Finding a crystal with a chosen Young's modulus among crystals that contain aluminium

Among 14 crystals that contain aluminium, one with a Young's modulus of 123.3 GPa is wanted. Results within 7.0 GPa count as a match. The Young's modulus comes from SevenNet-l3i5 calculations in SevenNet 0.13.0, done for one candidate after another. For each candidate, the formation energy is already known from earlier work. The table shows these values.

```
candidate,structure,formation energy (eV/atom)
AlCoRu,half-Heusler,0.0389
LuAl2GaO6,R3,-2.8340
Al3P2N,I-4m2,-0.6931
CaScAl4,Pmma,-0.3913
Al2GaIn5As2P6,Cm,-0.3152
Ta2Al3Ir,P6_3/mmc,-0.6053
Mg3Al2O6,R3m,-2.7423
TiNbAl4,Amm2,-0.4355
Al2SbAs,P-4m2,-0.3023
Al4GaAs5,R3m,-0.4750
Ta4AlTe8,F-43m,-0.3698
LaYAl6,P-6m2,-0.4518
Sr2TaAlO6,P4/mcc,-3.0286
Sc3Al2InN6,Cm,-1.2424
```

Earlier results for crystals that contain aluminium show a trend. Those with a higher formation energy mostly have a lower Young's modulus. We use this to guide the choice.

For the first run, I chose Ta4AlTe8. Its calculated Young's modulus is 63.8 GPa.

The result falls short of the target. The next crystal needs a lower formation energy. Sc3Al2InN6 fits this with −1.2424 eV/atom. Its result is 233.1 GPa.

The last two results define a straight line. On this line, the target lies at a formation energy of about −0.6765 eV/atom. The next candidate is Al3P2N, with −0.6931 eV/atom. It gives 113.5 GPa.

After three runs, no matching crystal was found. The search rule and the earlier results set the expected formation energy between −1.2424 eV/atom and −0.6931 eV/atom. However, no untried candidate has a formation energy in this interval. The nearest result belongs to Al3P2N, with a value of 113.5 GPa.